We search 13 crystals of three elements for an effective electron mass of 0.37 mₑ within 0.03 mₑ, running GLLB-SC in GPAW on one candidate after another. A prior PBEsol relaxation fixes the structures used here. Earlier calculations give the minimum direct gap of each candidate, as listed below.

```
candidate	structure	minimum direct gap (eV)
Na2PdC2	P-3m1	2.32
BaCa2F6	P-3m1	12.64
Be2HgS3	P3m1	2.24
K3BrO	Pm-3m	4.39
Ca3PN	Pm-3m	2.43
CsCaBr3	cubic perovskite	8.37
Zr3HfO8	Pmm2	7.37
HfSi5N8	Pm	5.19
BaCa2Sb2	P-3m1	2.77
SrCdF4	P4/nmm	7.39
CaZn2P2	P-3m1	1.67
GaAgSe2	I-42d	1.04
TiPdSn	half-Heusler	1.40
```

Earlier results for crystals of three elements show that a larger minimum direct gap mostly goes with a larger effective electron mass. This guides the choice of the next candidate.

First, SrCdF4 yields 0.75 mₑ. That is too high, so the next candidate has a smaller minimum direct gap: BaCa2Sb2, at 2.77 eV. It gives 0.53 mₑ. Above target. Next comes GaAgSe2, with a smaller minimum direct gap (1.04 eV), and the result is 0.09 mₑ. The linear estimate from the last two results points to a minimum direct gap near 2.14 eV. We take Be2HgS3 (2.24 eV), the nearest of those left, and get 0.30 mₑ. A linear estimate places the target at about 2.64 eV in minimum direct gap, so we run Ca3PN, whose minimum direct gap of 2.43 eV is nearest. The result is 0.36 mₑ. That result matches the target within the tolerance, and this crystal is the one the search looks for.